The runs below search for the share of Gd replaced by In that gives GdScO3 (P-3m1) a maximum zone-centre vibration frequency of 554 cm⁻¹, allowing 2 cm⁻¹ either way. They were done with MACE-MPA-0 in MACE. Calculations exist at 25, 50, 75 and 100 %. Settings in between were not run.

The first setting tried is 25 %, and the result is 588 cm⁻¹. The first run used a setting at one end of the available range, and its value came out too high. Only settings on one side of it remain, so the next run uses 75 %. It gives 554 cm⁻¹. That lies close enough to the target of 554 cm⁻¹, so no further runs are needed.